# The volume per atom of Co2RhRu (C2/m) and the biaxial strain in the (100) plane that delivers it

We set out to find which biaxial strain in the (100) plane gives Co2RhRu (C2/m) a volume per atom of 12.52 Å³, within 0.03 Å³, by calculating with PET-OMat-S in UPET. Only certain settings are open to the calculations here, namely -1, 0, +1 and +2 %.

A first calculation at −1 % comes out at 12.30 Å³. At this point the value is too low. It is well established that stretching a crystal usually gives it more volume, so +1 % is the sensible next step. It gives 12.71 Å³. The linear estimate from the two latest runs is about +0.1 %. Running at 0 %, the nearest possible setting, gives 12.51 Å³. The result is within the tolerance, so the search finishes after three runs.